Find the biaxial strain in the (100) plane for which the volume per atom of TaAlO4 (Cmmm) equals 9.91 Å³, within 0.03 Å³. The calculations use LDA and run in Quantum ESPRESSO 7.5. Only the following settings can be computed: -1, 0, +1 and +2 %.

The first setting is 0 %. The value there is 10.11 Å³. The value so far is too high. We know that stretching a crystal usually gives it more volume. So the next setting is -1 %, on the side this points to. It gives 9.93 Å³. The result lies within the tolerance. We are done after two runs.